The task in this exercise is to find the shear strain between [110] and [001] that brings the band gap of GaAs (zinc blende) to 0.24 eV, to within 0.01 eV, using PBEsol as implemented in VASP. Calculations are available only at the following settings: 0, +2.25, +4.5 and +6.75 %.

The first run, at 0 %, gives 0.43 eV. Our first choice was an extreme setting, and it produced a value that is too high. Only one side of the range is left to search. Running +2.25 % gives 0.34 eV. From a linear estimate based on the last two results, the target lies near +4.8 %. At +4.5 %, the closest setting, the result is 0.25 eV. Here the result meets the target within the tolerance, and the search is complete after three runs.